This search aimed to find the share of S replaced by Se that brings the mean nearest-neighbour distance of Na2Cd3S4 (P-43m) to 2.590 Å, within 0.006 Å. All runs used PET-OMAD-S in UPET. The possible settings were 0, 25, 50, 75 and 100 %, and runs were restricted to these.

The first run, at 25 %, gave 2.604 Å. Too high. With only one point the direction was unclear, so we ran a second calculation at 75 %, which gave 2.630 Å. The value moved away from the target, and the next run was placed on the other side, at 0 %. It gave 2.588 Å. That result met the target of 2.590 Å, and no further runs were made. Between the runs, interpolation placed exactly 2.590 Å at about 3.1 %.